### Screening formation energies of crystals that contain lead

Using PBEsol in VASP, candidates from 11 crystals that contain lead are calculated one after the other until one has a formation energy within 0.08 eV/atom of -0.80 eV/atom.

The mean atomic mass of each candidate is already known and is listed below.

```json
[
  {"candidate": "Sn4Pb", "structure": "I-4m2", "mean atomic mass (u)": 136.4},
  {"candidate": "SnPb3S4", "structure": "Cmmm", "mean atomic mass (u)": 108.6},
  {"candidate": "K8TiPbO8", "structure": "P1", "mean atomic mass (u)": 38.7},
  {"candidate": "NbPbNO2", "structure": "P4/mmm", "mean atomic mass (u)": 69.2},
  {"candidate": "EuPb3", "structure": "P4/mmm", "mean atomic mass (u)": 193.4},
  {"candidate": "PtPb", "structure": "P6/mmm", "mean atomic mass (u)": 201.1},
  {"candidate": "HfTi2Pb3O9", "structure": "Cmm2", "mean atomic mass (u)": 69.3},
  {"candidate": "MgPbSeS", "structure": "Pmm2", "mean atomic mass (u)": 85.6},
  {"candidate": "SnPbO3", "structure": "I4/m", "mean atomic mass (u)": 74.8},
  {"candidate": "Pb4TeSe3", "structure": "Pm-3m", "mean atomic mass (u)": 149.2},
  {"candidate": "CaTiPb2O6", "structure": "P4mm", "mean atomic mass (u)": 59.8}
]
```

Previous data on crystals that contain lead link a higher mean atomic mass to a higher formation energy in most cases, and that steers which candidate comes next. Starting with NbPbNO2, the result is -1.53 eV/atom. Since this falls short, a candidate with a higher mean atomic mass is chosen: SnPb3S4 (108.6 u), which returns -0.52 eV/atom. The two most recent results, joined by a straight line, point to a mean atomic mass of roughly 97.7 u. MgPbSeS, with 85.6 u, is the nearest remaining candidate, and its calculation gave -0.81 eV/atom. This is the crystal we were looking for, so the search stops here.